Question: at which share of Zn replaced by Mg does the lattice parameter a of ZnAlSbTe (R3m) reach 7.70 Å, within 0.01 Å? Answered by calculations with WC in SIESTA. Settings that can be run are limited to 0, 33.3, 66.7 and 100 %.

Run 1, at 33.3 %, gives 7.61 Å. Result too low, direction unknown from one point. Run at 0 % gives 7.56 Å. The last two runs, joined by a straight line, put the target near 93 %. At 100 %, the nearest setting, the result is 7.69 Å. The target was 7.70 Å, and this result is within tolerance. Done.